Isotropic strain required for a target volume per atom in Sn (diamond)

This search finds the isotropic strain for which Sn (diamond) reaches a volume per atom of 35.31 Å³, with a tolerance of 0.10 Å³. Runs use PBEsol in the unnamed plane-wave code. Calculations can be set up at -2.5, -2, -1, 0, +0.5, +1, +1.5, +2, +2.5 and +3 % and at no other settings.

The search begins at 0 %, with a result of 34.97 Å³. The current value is too low, and a stretched lattice has more volume per atom. The search therefore moves to +2 %. The result there is 37.11 Å³. From a straight line through the last two points, the target lies near +0.32 %. At +0.5 %, the nearest setting, the result is 35.50 Å³. Look at 0 % and +0.5 %. No other setting lies between them. The target of 35.31 Å³ falls between their results. But both results miss the tolerance. So the search ends with +0.5 % as the closest, at 35.50 Å³. Drawing a straight line between the two results gives about +0.32 %.